Finding the share of In replaced by Al at which In3AsP2 (Cm) reaches a target lattice parameter a

For In3AsP2 (Cm), which share of In replaced by Al brings the lattice parameter a to 20.99 Å? We accept a result within 0.09 Å. Calculations are done with MACE-MPA-0, using MACE 0.3.16. Only 0, 33.3, 66.7, 83.3 and 100 % can be used as settings.

The search begins at 83.3 %, where the value is 20.72 Å. The result lies below the target. To see which way to move, we run at 100 %. The value there is 20.43 Å. Draw a straight line through the last two points. It hits the target near 68 %. The next run is at 66.7 % and gives 21.00 Å. This is within the tolerance. The search ends after three runs.